Target: a density of 9.45 g/cm³, within 0.40 g/cm³, among 15 crystals that contain carbon. Calculations are PBEsol in SIESTA, one candidate per run. For each candidate I already have the mean atomic mass:

```
candidate,structure,mean atomic mass (u)
CsCSN,Pnma,47.7
Na2Mg2CS,P4mm,23.1
TaNb3C4,Pm-3m,63.5
Si2Ge3Sn2C,R3m,65.4
Al2CO,P-6m2,20.5
ZrTaC2,P-6m2,74.0
NbW2CN2,P3m1,83.4
NaTi2PC,P4mm,32.3
HfMoCO,P3m1,75.6
TaNbC,P-3m1,95.3
HfV3C4,Pm-3m,47.4
HfWCN,P3m1,97.1
ZrTaSiC,R3m,78.1
Na2CO3,C2/m,17.7
NbGaC2,P6_3mc,46.7
```

For crystals that contain carbon, earlier results suggest that when the mean atomic mass is higher, the density is mostly higher as well. That guides my next pick.

Starting with CsCSN, I get a density of 3.15 g/cm³. That is too low, so next is a crystal with a higher mean atomic mass: TaNbC, at 95.3 u. It gives 11.53 g/cm³. A straight line through the last two results puts the target at a mean atomic mass of about 83.5 u. Among those left, NbW2CN2 comes nearest (83.4 u), and it gives 13.28 g/cm³. Against the rule of thumb, NbW2CN2 took the result further from the target, which shows the mean atomic mass is not all that matters. To bring the value down I chose TaNb3C4, whose mean atomic mass of 63.5 u is lower. Its result is 9.56 g/cm³. Close enough to 9.45 g/cm³. This is the one.